**Target mean nearest-neighbour distance of Ge (P6_3/mmc): scan over pressure**

This search looked for the pressure at which Ge (P6_3/mmc) had a mean nearest-neighbour distance of 2.475 Å, within 0.004 Å. All runs used PBE in SIESTA. Runs were limited to 0, 1.5, 3 and 6 GPa, and the answer was sought among these settings only.

The search began with a run at 0 GPa and a result of 2.512 Å. The result was too high, and it is known that pressure usually brings the atoms closer together. The search therefore moved to 3 GPa, which gave 2.474 Å. That result was close enough to 2.475 Å, so the search stopped after two runs. An interpolation between the runs gave about 2.92 GPa as the setting for exactly 2.475 Å.